### Finding the biaxial strain in the (0001) plane that gives AlGaAsP (P3m1) a target band gap

Which biaxial strain in the (0001) plane brings the band gap of AlGaAsP (P3m1) to 1.69 eV, within 0.01 eV? The answer is sought with G0W0@PBE in VASP. The structures used here had first been relaxed with PBEsol. Calculations are available only at the following settings: -1, -0.5, 0, +0.5 and +1 %.

The first run, at -1 %, gives 1.66 eV. Starting at an extreme setting gave a value below the target. The remaining candidates therefore all lie on one side, and 0 % is tried next. The result is 1.72 eV.

Drawing a straight line through the last two results puts the target near -0.50 %. At the nearest setting, -0.5 %, the result is 1.69 eV. That falls within the tolerance, which ends the search. It took three runs in total.

Each run mentioned so far appears in the table below, listed in the order of calculation.

| strain (%) | band gap (eV) |
|---|---|
| -1 | 1.66 |
| 0 | 1.72 |
| -0.5 | 1.69 |